Calculations with CHGNet 0.3.0 in the chgnet package are used to locate the share of Si replaced by V at which SiC (zinc blende) has a lattice parameter a of 4.3899 Å, within 0.0003 Å. Calculations are available only at 0, 3.7, 6.25 and 12.5 %.

The first run, at 3.7 %, gives 4.3828 Å.

A value below the target after one run leaves the direction open, so the next run is placed at 12.5 %. The result is 4.3908 Å.

Since the results at 3.7 % and 12.5 % bracket the target, 6.25 % is chosen next. The value there is 4.3901 Å.

This satisfies the tolerance around the target 4.3899 Å, and the search concludes after three runs.

An interpolation between the calculated points puts exactly 4.3899 Å at about 6.18 %.